LaYGa4Pt4 (P4mm): in-plane stress controlled by biaxial strain in the (001) plane

The target is an in-plane stress of -2.40 GPa for LaYGa4Pt4 (P4mm), to within 0.20 GPa. The setting varied is biaxial strain in the (001) plane, and each run uses r2SCAN in the unnamed code. Calculations are available only at the following settings: -2, -1, +1 and +2 %.

At +1 %, the starting point, the result is 0.61 GPa.

The value so far is too high. Since more stretching needs more tensile stress, the next setting is -2 %, on the side this points to. It gives -2.41 GPa.

That result meets the target of -2.40 GPa within the tolerance, so no further runs are needed.

For exactly -2.40 GPa, interpolating between runs gives a setting of about -1.99 %.